Searching crystals of three elements for a given minimum direct gap

Which of these 11 crystals of three elements has a minimum direct gap of 3.13 eV, within 0.06 eV? We calculate the minimum direct gap one candidate at a time with RPBE+D3 in PySCF 2.15.1. Before these calculations, the structures had been relaxed with PBEsol.

This table gives the known mean atomic mass for every candidate.

<table>
<tr><th>candidate</th><th>mean atomic mass (u)</th></tr>
<tr><td>InAlSb2 (F-43m)</td><td>96.3</td></tr>
<tr><td>InAlSb2 (P-4m2)</td><td>96.3</td></tr>
<tr><td>Al2AsP (P-4m2)</td><td>40.0</td></tr>
<tr><td>Sr3AsCl3 (Pm-3m)</td><td>63.4</td></tr>
<tr><td>Sr3SbCl3 (Pm-3m)</td><td>70.1</td></tr>
<tr><td>Ga2CS (R3m)</td><td>45.9</td></tr>
<tr><td>InAlSb2 (R3m)</td><td>96.3</td></tr>
<tr><td>AlBN2 (P-4m2)</td><td>16.5</td></tr>
<tr><td>Ga2AsP (P-4m2)</td><td>61.3</td></tr>
<tr><td>In4AsP3 (Cm)</td><td>78.4</td></tr>
<tr><td>InAlN2 (P3m1)</td><td>42.5</td></tr>
</table>

We can use what is known for crystals of three elements. In earlier results, those with a higher mean atomic mass mostly had a smaller minimum direct gap, so that is how we pick.

1. We start with Al2AsP: 1.63 eV.
2. That is too low, so the next pick has a lower mean atomic mass: AlBN2, at 16.5 u. It gives 3.13 eV.

This is the crystal we were after, found after two runs.